**Candidates among crystals that contain germanium for a wanted band gap**

Here is how I searched 12 crystals that contain germanium for a band gap of 1.90 eV, within 0.20 eV. The runs used HSE06@PBE in GPAW 26.7.0, one candidate at a time. I didn't relax the structures with the method used here. They had been relaxed with r2SCAN beforehand. For guidance I used the mean atomic mass, which is known for all of them:

```
candidate            structure  mean atomic mass (u)
K2GeBr6                 P4/mnc                 70.03
HfSi2GeO8                 C222                 36.27
CsGeCl3       cubic perovskite                 62.38
ZnGeO2                    Cmmm                 42.50
Ca2Ge                     Pnma                 50.93
SiGe                     P-6m2                 50.36
GePbSb2TeSe4                Cm                107.43
HgGeH2O4                Pmc2_1                 42.40
SiGe2SnO8                  P-1                 35.00
Ge3N4                     P31c                 39.13
ZrHfSiGeO8                  P2                 41.54
HfSi3Ge2N8                  Pm                 37.15
```

For crystals that contain germanium, earlier results show a clear trend. A higher mean atomic mass usually means a smaller band gap. So I picked candidates with that in mind.

1. SiGe2SnO8 came first, with a result of 3.78 eV.
2. Too high. Next was Ca2Ge, with a higher mean atomic mass of 50.93 u. The result was 0.82 eV.
3. A straight line through the last two results puts the target at a mean atomic mass of about 45.12 u. Of those left, ZnGeO2 comes nearest, at 42.50 u. It gave 1.44 eV.
4. Drawing a straight line through the last two points gives a mean atomic mass of roughly 36.25 u. HfSi2GeO8, at 36.27 u, is the nearest one left. It gave 5.52 eV.
5. A linear estimate from the last two results points to a mean atomic mass near 41.80 u. The closest remaining candidate is ZrHfSiGeO8 (41.54 u). The result was 6.31 eV.
6. The rule of thumb failed for ZrHfSiGeO8. Its result moved away from the target, so mean atomic mass doesn't decide everything. The search went on. To bring the result down, a crystal with a higher mean atomic mass is chosen, namely HgGeH2O4 at 42.40 u, and it yields 1.92 eV.

That matches 1.90 eV within the tolerance. This is the one. It took six runs.